Our aim is to tune the pressure until the mean nearest-neighbour distance of CdPbS2 (R3m) equals 2.63 Å within 0.01 Å, with every step computed using PBE in VASP 6.6.1. For this question we are restricted to runs at 0, 2, 4 and 6 GPa.

We begin at 0 GPa, where the calculation yields 2.67 Å. The result up to this point is too high. It is known that pressure usually brings the atoms closer together, so the setting has to be shifted accordingly, and with 2 GPa the calculation gives 2.63 Å. The result is close enough to the target value of 2.63 Å to fall within the tolerance, and the search is complete after two runs.